The volume per atom of PbS (rock salt) should come to 26.458 Å³, within 0.030 Å³. I searched for the biaxial strain in the (110) plane that does this, using r2SCAN in GPAW 26.7.0. The calculations can only be done at -0.5, 0, +0.5 and +1 %, so those are the values to pick from.

First I tried +0.5 %. The result was 26.726 Å³.

The value is too high. From physics, stretching a crystal usually gives it more volume. So the next run uses -0.5 %. The result is 26.396 Å³.

-0.5 % and +0.5 % give results on either side of the target. So I went to 0 % in between, which gave 26.561 Å³.

Between -0.5 % and 0 % there is no other setting. The target of 26.458 Å³ is between their results, yet neither is within the tolerance. So I stop here. The closest is -0.5 %, at 26.396 Å³. Interpolating gives about -0.31 %.